I look for the biaxial strain in the (100) plane at which the volume per atom of Ba3ZrTi2O9 (Cmm2) comes to 13.90 Å³, within 0.03 Å³, using r2SCAN in VASP 6.6.1. I could only run the calculations at -0.8, 0, +0.8 and +1.6 %.

The first run, at 0 %, gives 13.65 Å³. The last result was too low. Since stretching a crystal usually gives it more volume, the target lies toward +1.6 %, and that run gave 13.97 Å³.

I next take +0.8 %, between 0 % and +1.6 %, since the target lies between their results. This gives 13.81 Å³. I could not find a setting within the tolerance. +0.8 % and +1.6 % are adjacent settings whose results bracket 13.90 Å³, yet both miss it. +1.6 % comes closest, at 13.97 Å³. Interpolating linearly between them puts the target at about +1.25 %.